**Selecting from crystals of space group P-1 by volume per atom**

Calculations with PBE in VASP 6.6.1 were run on 11 crystals of space group P-1, one at a time, to find one whose volume per atom reached 10.72 Å³ within 0.90 Å³. Listed below is the mean atomic mass of each candidate, known in advance.

\begin{tabular}{lr}
\hline
candidate & mean atomic mass (u) \\
\hline
MgB2 & 15 \\
Sr2AlO & 55 \\
H6C3NO & 7 \\
Te & 128 \\
Na2B5 & 14 \\
ZnS & 49 \\
ScIn4 & 101 \\
Rb & 85 \\
WCl4F2 & 52 \\
W & 184 \\
BeC & 11 \\
\hline
\end{tabular}

Among crystals of space group P-1, a higher mean atomic mass had mostly gone with a larger volume per atom in earlier results. The search was steered by this. A first calculation on W gave a volume per atom of 15.94 Å³. Too high, so a crystal with a lower mean atomic mass was taken next: Te (mean atomic mass 128 u). It gave 33.24 Å³. For Te, the result moved away from the target, against the expected trend. The mean atomic mass alone did not settle it. The search was continued. To bring the value down toward the target, a lower mean atomic mass was tried: Sr2AlO, at 55 u, which gave 26.09 Å³. The last result was above the target. Next was MgB2, chosen for its lower mean atomic mass of 15 u, and it gave 10.23 Å³. The value fell within the tolerance, so the search ended with this crystal.